### Screening crystals of space group I4/mmm for a target value of elastic constant C11

The question here is which of 11 crystals of space group I4/mmm has an elastic constant C11 of 49.05 GPa, within 10.00 GPa. The elastic constant C11 is calculated with PET-OMat-S in UPET 0.3.1, for one candidate at a time. As a starting point, the following table lists the volume per atom for each candidate, as known from earlier calculations.

```
candidate   volume per atom (Å³)
Y2In3N5                    13.79
Al4Co2RhRu                 12.59
K3Cd2Cl7                   30.22
Fe2CoPd                    12.69
MnFe3Pd4                   14.10
V8Pt                       13.61
Ag4WO4                     14.71
LaMn4Zn8                   15.01
YGa2Pt2                    18.42
Pt8SiGe3                   16.75
Mg2ZnAs2                   23.64
```

Earlier results for crystals of space group I4/mmm show that those with a larger volume per atom mostly have a lower elastic constant C11. This guides the choice among the candidates.

The first candidate is Mg2ZnAs2, whose elastic constant C11 comes out as 75.82 GPa.

The value is above the target, and the next candidate is therefore K3Cd2Cl7, whose volume per atom of 30.22 Å³ is larger. Its result is 43.58 GPa.

The value lies within the tolerance, so this is the crystal the search was meant to find.